Search over biaxial strain in the (001) plane for a wanted volume per atom of B2PN (P-4m2)

What biaxial strain in the (001) plane brings the volume per atom of B2PN (P-4m2) to 8.39 Å³, within 0.02 Å³? This was settled by calculations with r2SCAN, using VASP 6.6.1. No runs can be made at settings other than -2.4, -1.6, -0.8 and 0 %.

At 0 %, the first run gave 8.71 Å³. The run so far gave a value that is too high, and stretching a crystal usually gives it more volume. This points towards -0.8 %, which was run next and gave 8.60 Å³. A straight line through the last two runs reaches the target at about -2.33 %. The nearest available setting, -2.4 %, was run next and gave 8.38 Å³. That meets the target: at -2.4 %, a value of 8.38 Å³ was obtained, after three runs in total.